We search for the biaxial strain in the (001) plane that gives Si4Ge3SnC2 (Cm) an in-plane stress of -1.166 GPa within 0.200 GPa. The in-plane stress is calculated with MACE-MPA-0 in MACE. Only the settings -2, -1, +1 and +2 % are available for calculation.

Run 1 is at -2 % and gives -2.526 GPa. The search has so far given a value that is too low. We used the fact that more stretching needs more tensile stress to choose the next setting. That setting is +1 %. The result is 1.193 GPa. Drawing a straight line through the last two runs gives about -0.9 %. At -1 %, the nearest available setting, the result is -1.241 GPa. The target is met within the tolerance. The search ends with this run.